## Finding a crystal with a specified formation energy among crystals that contain molybdenum

This search looks for a formation energy of 0.350 eV/atom, within 0.050 eV/atom, among 14 crystals that contain molybdenum. Each candidate is calculated in turn with PBE in VASP. For guidance, the known mean atomic mass of each candidate appears below.

| candidate | mean atomic mass (u) |
|---|---|
| Ta2Nb2VMoN6 (P-6) | 64.9 |
| VMo (Cmmm) | 73.4 |
| Mo2AsP (P-6m2) | 74.4 |
| TiMo2CN2 (P-6m2) | 46.6 |
| Mo2PN (P-6m2) | 59.2 |
| WMo3N2 (Imm2) | 83.3 |
| Ni3Mo2P (P6_3/mmc) | 66.5 |
| AgMo3 (Cu3Au type) | 98.9 |
| TiMo3 (Fm-3m) | 83.9 |
| Mo4Ge3Sn (R3m) | 90.0 |
| TiMo5 (P4/mmm) | 87.9 |
| TaAlW4Mo2 (P4/mmm) | 141.9 |
| Li2ReMoO6 (R-3) | 39.2 |
| Rh6WMo (P-6m2) | 112.2 |

Previous results on crystals that contain molybdenum indicate that the formation energy is mostly higher where the mean atomic mass is higher. The search relies on this trend.

The search begins with VMo. Its formation energy is -0.098 eV/atom. This falls short of the target. The next candidate has a higher mean atomic mass. We choose Mo4Ge3Sn, with 90.0 u, which yields 0.341 eV/atom. The target, 0.350 eV/atom, is thus met by this crystal. In total the search took two runs.